Using PBE+D3(BJ) in GPAW 26.7.0, I searched 11 films with (11-20) faces for an ionisation energy of 6.11 eV, within 0.06 eV, one calculation at a time. All structures were first relaxed with PBE, and the calculations start from those.

I started from earlier calculations, which provide the band gap of every candidate, as listed below.

```
candidate	crystal structure	film	band gap (eV)
ZnBeTeS(11-20)	R3m	3.9 Å	3.271
MgCd2Te3(11-20)	P3m1	4.6 Å	2.407
Be3Se2S(11-20)	–	11 Å, S at the surface	3.127
Al2Ga2BiSb2P(11-20)	–	9 Å, P at the surface	0.615
Ga2AsP(11-20)	R3m	6.0 Å	0.435
AlGa2SbAs2(11-20)	P3m1	4.2 Å	1.520
AlBN2(11-20)	–	7 Å, N at the surface	2.459
ZnSiN2(11-20)	R3m	9.3 Å	1.151
Ga2InSb2P(11-20)	P3m1	8.7 Å	0.912
GaBAs2(11-20)	R3m	14.9 Å	0.180
CaClF(11-20)	P6_3/mmc	5.9 Å	4.763
```

Among films with (11-20) faces, earlier results suggest that a larger band gap mostly goes with a higher ionisation energy. That gave me a way to choose.

The first candidate is MgCd2Te3(11-20), and its ionisation energy comes out as 5.55 eV.

That is too low, so next comes a crystal with a larger band gap: ZnBeTeS(11-20), with 3.271 eV. It gives 5.87 eV.

Falling short of the target, I turned to a crystal with a larger band gap, CaClF(11-20) at 4.763 eV. It gives 6.66 eV.

After three runs, the search ends without a match. Going by the results so far and the rule I used to steer the search, the crystal I was after should have a band gap between 3.271 eV and 4.763 eV. Yet none of the candidates I had not tried falls in that range. The closest I came was ZnBeTeS(11-20), at 5.87 eV.